Calculations with SevenNet-l3i5 in SevenNet were made, one candidate at a time, to find which of 11 crystals that contain copper reached a transverse speed of sound of 3.2 km/s, within 0.1 km/s. For each candidate, the mean nearest-neighbour distance from earlier calculations is collected in the table below.

| candidate | mean nearest-neighbour distance (Å) |
|---|---|
| ZrAlCu2 (Heusler) | 2.704 |
| MnCoCu3Pd3 (Pmm2) | 2.600 |
| MgZn2CuO4 (P3m1) | 1.984 |
| CuAu5Sn6 (P-3m1) | 2.813 |
| Al2Co3Cu3 (R-3m) | 2.436 |
| AlNi2Cu (P4/mmm) | 2.494 |
| Al2GaInCu4O8 (C2/m) | 1.901 |
| CuAu3 (Cu3Au type) | 2.867 |
| MgCd2Cu2HgO6 (Cm) | 2.068 |
| CdCuO2 (P4/mmm) | 2.074 |
| Mg3CdCu2Te6 (Pm) | 2.726 |

For crystals that contain copper, a larger mean nearest-neighbour distance had mostly coincided with a lower transverse speed of sound in earlier results, so candidates were selected with this in mind.

The first candidate was CuAu3, whose transverse speed of sound came out as 1.2 km/s.

This was too low, so a crystal with a smaller mean nearest-neighbour distance was tried next: Al2GaInCu4O8, with a mean nearest-neighbour distance of 1.901 Å. It gave 3.2 km/s.

With this result the crystal being looked for had been found, after two runs.